Dependence of the electron affinity of ScAlN2 (P4/mmm) on thickness of a film with (110) faces

A series of LDA calculations with VASP 6.6.1 was used to identify the thickness of a film with (110) faces at which the electron affinity of ScAlN2 (P4/mmm) comes to 2.718 eV, within 0.010 eV. Calculations are available only at the following settings: 6.4, 8.5, 10.7 and 12.8 Å.

The first setting, 8.5 Å, gives a value of 2.660 eV.

The result is too low. Because one run does not reveal the trend, a further calculation at 10.7 Å was carried out, giving 2.724 eV. The result is within the tolerance, so no further runs were required.